This search finds the share of S replaced by O for which the lattice parameter a of CrSBr (single layer) equals 3.313 Å within 0.010 Å. Calculations: PBEsol, GPAW. We can only run the calculations at 0, 25, 50, 75 and 100 %.

We start at 25 %. The result is 3.418 Å.

That is too high. We need a second point to see the trend and choose 50 %. The result is 3.348 Å.

The last step went the right way but not far enough. The next run, at 75 %, gives 3.307 Å.

The value is close enough. The search ends after three runs.

Exactly 3.313 Å would need about 71.3 %, by interpolation between runs.